Which of 14 crystals that contain scandium has a maximum zone-centre phonon frequency without LO shift of 242 cm⁻¹, within 20 cm⁻¹? The maximum zone-centre phonon frequency without LO shift is calculated for one candidate at a time with PBEsol in VASP 6.6.1. The mean atomic mass of each candidate is already known and is listed below.

```
candidate   structure  mean atomic mass (u)
ScGaAg2       Heusler                  82.6
KMgScN2         P-4m2                  27.3
ScInNi2       Heusler                  69.3
ScAlGa2N4       P-42m                  33.4
LuScSi2O7          C2                  35.3
Lu2ScAlO6        C2/m                  51.8
Sc2AlN3        I4/mmm                  26.5
ScBN2           P-6m2                  20.9
ScInN2           C2/m                  46.9
Sc3In      Cu3Au type                  62.4
Sc2BiBrO4      P4/mmm                  55.3
Sc2O3             R-3                  27.6
KScO2        I4_1/amd                  29.0
YScAl2N4          R3m                  30.5
```

In earlier results for crystals that contain scandium, the mean atomic mass and the maximum zone-centre phonon frequency without LO shift mostly move in opposite directions, so that a higher mean atomic mass tends to accompany a lower maximum zone-centre phonon frequency without LO shift. This informs the choice of candidate.

1. The first candidate is ScBN2, with a maximum zone-centre phonon frequency without LO shift of 850 cm⁻¹.
2. Being too high, the last result points to a higher mean atomic mass. ScInNi2, with 69.3 u, is calculated next and gives 247 cm⁻¹.

This crystal therefore meets the requirement, and the search concludes after two runs.